AlN (wurtzite): minimum direct gap controlled by strain along [11-20] under uniaxial stress

At which strain along [11-20] under uniaxial stress does AlN (wurtzite) attain a minimum direct gap of 4.15 eV, to within 0.01 eV? This was determined from PBEsol calculations performed with VASP. Calculations are available only at the following settings: -1.5, -0.75, 0, +0.75 and +1.5 %.

An initial calculation at +0.75 % yields 4.06 eV. The result is too low. Because one run does not reveal the trend, a further calculation at +1.5 % was carried out, giving 4.00 eV.

The previous change moved the value away from the target. A run on the opposite side, at 0 %, yields 4.11 eV. From a linear estimate based on the last two runs, the target should be reached near -0.55 %. The run at -0.75 %, the nearest available setting, gives 4.17 eV. Between the neighbouring settings -0.75 % and 0 %, the computed values enclose the target of 4.15 eV, yet both lie outside the tolerance. The best available result is therefore that of -0.75 %, 4.17 eV. On linear interpolation, the target would be reached at approximately -0.50 %.

The calculations described above are listed in the following table in the order in which they were performed.

```
strain (%)  minimum direct gap (eV)
0.75                           4.06
1.5                            4.00
0                              4.11
-0.75                          4.17
```